We look for an effective electron mass of 0.68 mₑ, within 0.02 mₑ, among 12 crystals of space group C2. Each candidate is calculated separately. The method is PBEsol, the unnamed program.

The band gap of every candidate is known from earlier calculations. Here they are.

| candidate | band gap (eV) |
|---|---|
| Al2Ga4P5N | 0.9 |
| Cd2Ge2AsP3 | 0.5 |
| SnC2O6 | 2.7 |
| Ta2Zn3CdN6 | 1.4 |
| SiSn3O8 | 1.3 |
| Al2Ga4PN5 | 0.9 |
| Ge3CO8 | 3.4 |
| AlPSe2S2 | 1.5 |
| YScSi2O7 | 4.8 |
| LaYSi2O7 | 4.8 |
| Cd3Cu2Sn3O8 | 0.4 |
| Al3InSb2As2 | 1.0 |

Earlier results for crystals of space group C2 show a pattern. Those with a larger band gap mostly have a larger effective electron mass. We use this to choose the next candidate.

We start with SiSn3O8. The result is 0.28 mₑ. This is too low. So we pick a crystal with a larger band gap: SnC2O6, with 2.7 eV. It gives 0.67 mₑ. So this is the crystal we were looking for.